### Matching a wanted effective hole mass within crystals of space group C2

This search looks among 14 crystals of space group C2 for one whose effective hole mass equals 0.544 mₑ, within 0.080 mₑ. Candidates are calculated one after the other with GLLB-SC in GPAW. Before these calculations, the structures had been relaxed with a different method, r2SCAN.

Earlier calculations provide the band gap for every candidate, as shown in the following table.

| candidate | band gap (eV) |
|---|---|
| Cd4P6ICl | 1.99 |
| GeC3O8 | 7.10 |
| Si8Ge7C | 0.73 |
| Si8GeSn3 | 0.65 |
| Sn2SeS3 | 3.22 |
| Cd4Bi6ICl | 0.56 |
| ZnCdHgS3 | 1.64 |
| Hf3Ge3N8 | 3.53 |
| HfSnTe2Se2 | 1.06 |
| Zr2TeS3 | 2.48 |
| Si8Ge3Sn | 0.81 |
| Si5SnC6 | 2.55 |
| SiGe3O8 | 6.90 |
| AlInHgTe2S2 | 1.58 |

For crystals of space group C2, earlier results indicate that the effective hole mass is mostly larger where the band gap is larger. The search uses this to decide which candidate to try.

The first calculation is for AlInHgTe2S2. Its effective hole mass comes out as 0.364 mₑ. To bring the value up, the next candidate should have a larger band gap. The choice is Cd4P6ICl, at 1.99 eV, which gives 0.550 mₑ. This crystal is the one that was looked for, so the search ends here.